This search runs through 11 crystals that contain silver one at a time, calculating the Sommerfeld coefficient with PBEsol+DMFT in w2dynamics 1.1.5 on the bands of Quantum ESPRESSO 7.5, until one gives 35.66 mJ/(K²·mol of atoms) within 2.00 mJ/(K²·mol of atoms). The structures used here come from a prior relaxation with PBEsol. The DMFT results are for the paramagnetic state at 600 K.

Earlier calculations give the maximum instantaneous d-shell moment of each candidate:

```
candidate,max. instantaneous moment of a d shell (μB)
Nb3Co4Ag (R-3m),1.752
AgPd3 (Cmmm),0.687
NiAg (P4/mmm),0.997
TiAg3 (P6_3/mmc),1.859
AgRu (CsCl type),1.674
CoAg (R-3m),1.812
Zr3Al3Ag2Pd (P-62m),0.776
Ni3Ag4Mo (R3m),1.808
TiAl5AgW2 (Fmm2),1.646
Co2NiAg (P4/mmm),1.800
CoAg (P4/mmm),1.868
```

Previous results on crystals that contain silver indicate that the Sommerfeld coefficient is mostly larger when the maximum instantaneous d-shell moment is larger. This trend directs the search.

The first candidate is NiAg. Its Sommerfeld coefficient comes out as 10.76 mJ/(K²·mol of atoms). Too low. A crystal with a larger maximum instantaneous d-shell moment is chosen, TiAl5AgW2 (1.646 μB), and gives 1.80 mJ/(K²·mol of atoms). The result for TiAl5AgW2 moved away from the target, against the rule of thumb. The maximum instantaneous d-shell moment alone does not decide the outcome. The search continues. Since the value is below the target, the search moves to a larger maximum instantaneous d-shell moment. CoAg (P4/mmm), at 1.868 μB, yields 57.25 mJ/(K²·mol of atoms). Fitting a straight line to the last two points places the target near a maximum instantaneous d-shell moment of 1.782 μB. Co2NiAg, with 1.800 μB, is nearest among those left and yields 34.33 mJ/(K²·mol of atoms). The search ends with this crystal.